Finding the pressure that gives Zn2Sn3O8 (C2/m) the minimum direct gap we want

The question here is simple: which pressure gives Zn2Sn3O8 (C2/m) a minimum direct gap of 1.470 eV, to within 0.006 eV? We answer it step by step with PBEsol calculations in VASP 6.6.1. You cannot pick any setting you like, though. A run can be carried out at 0, 1.5, 3 and 4.5 GPa only.

Our first calculation is at 0 GPa. The result is 1.378 eV. Our first run sat at one end of the range of settings, and the value it gave was too low. The only way forward is towards the other end, so we try 3 GPa next and obtain 1.466 eV. This is within the tolerance, so we can stop. At 3 GPa we have 1.466 eV, after two runs in total.